Finding the pressure that gives ScCu2 (I4/mmm) the lattice parameter c we want

The question here is at which pressure the lattice parameter c of ScCu2 (I4/mmm) reaches 8.0249 Å, within 0.0100 Å. We'll answer it with PBEsol calculations in VASP. Keep in mind that the choices are 0, 5, 10 and 15 GPa. We can't do a run at any other setting.

The first run, at 10 GPa, gives 8.0900 Å. So far the result is too high. The physics helps here: pressure usually shortens the lattice parameters. Following that, we pick 15 GPa, which comes out at 8.0186 Å. So we're within the tolerance, and that ends the search.